In this exercise, the share of S replaced by Te is varied until the lattice parameter a of SiS2 (Ibam) lies within 0.060 Å of 6.479 Å. The lattice parameter a is calculated with r2SCAN+D3(BJ) in the unnamed code. You may choose from 0, 25, 50, 75 and 100 %, and no other settings are possible.

The first run, at 25 %, gives 5.603 Å. This is too low, and a single run does not show which way to go, so a second run is made at 75 %. It gives 6.461 Å. That is close enough to 6.479 Å to lie within the tolerance, so the search stops after two runs.